The aim is to find the strain along [100] under uniaxial stress that brings the effective electron mass of CsRbGe2Cl6 (Pm) to 1.120 mₑ, with a tolerance of 0.009 mₑ. Runs were done with PBEsol in GPAW 26.7.0. Only a fixed set of settings can be used for the runs, namely -1.6, -0.8, 0, +0.8 and +1.6 %.

A first calculation was made at 0 %, giving 1.166 mₑ. Because the value lies above the target and the direction is unknown after one run, a run at -1.6 % followed. It gives 1.068 mₑ.

From a straight line through the two most recent results, the target should be met near -0.75 %. The run was made at -0.8 %, the nearest possible setting, giving 1.114 mₑ. With this, the tolerance is satisfied and the search was stopped.